The question is which of 11 crystals of space group P3m1 has a density of 13.849 g/cm³, within 0.200 g/cm³. I calculate the density with EAM in LAMMPS, one candidate at a time. Known values of the mean atomic mass for all candidates:

| candidate | mean atomic mass (u) |
|---|---|
| FeNiCu | 59.4 |
| Co7Pd3 | 73.2 |
| Co9Pd5 | 75.9 |
| TiCu | 55.7 |
| AlCuPt2 | 120.2 |
| FeCoPt | 103.3 |
| FeCoNi | 57.8 |
| NiPd | 82.6 |
| Ti2TaCo8Mo | 70.3 |
| Fe2Co5Pt3 | 99.2 |
| Co3Cu4Pt | 78.3 |

I picked the candidate using earlier results for crystals of space group P3m1, where the density is mostly higher when the mean atomic mass is higher.

First run: Fe2Co5Pt3, giving 13.126 g/cm³.

Below the target, so next comes FeCoPt, whose mean atomic mass is higher at 103.3 u. It gives 13.947 g/cm³.

This crystal meets the criterion, so I stopped after two runs.